Which of the crystals of space group I-4 has the wanted band gap

Which of 11 crystals of space group I-4 has a band gap of 0.91 eV, within 0.10 eV? Candidates are calculated one by one with r2SCAN+SOC in the unnamed code.

Earlier calculations give the formation energy of each candidate:

```
candidate	formation energy (eV/atom)
Cd2SiGeAs4	-0.1820
LiGaSnS4	-0.8795
LiCuHgPbTe4	-0.3385
NaGaSnS4	-0.8573
In2AgAuS4	-0.4964
MgCuAgSiSe4	-0.6150
In2CuAgS4	-0.6216
GaCu2BSe4	-0.3684
HfZnCu2Se4	-0.7459
InCu2BSe4	-0.3436
GaAuSnS4	-0.4626
```

For crystals of space group I-4, a higher formation energy has mostly come with a smaller band gap in earlier results, and the choice uses this.

To begin, GaAuSnS4 was calculated. It gives 1.15 eV. Above target, so GaCu2BSe4 is chosen for its higher formation energy of -0.3684 eV/atom. It yields 1.26 eV. The result for GaCu2BSe4 moved away from the target, against the rule of thumb. Formation energy is not all that counts. To bring the value down, the next candidate has a higher formation energy: LiCuHgPbTe4 (-0.3385 eV/atom). It returns 0.00 eV. Too low. A crystal with a lower formation energy comes next: InCu2BSe4, at -0.3436 eV/atom. It gives 0.91 eV. The search ends here, after four runs. This crystal is the one sought.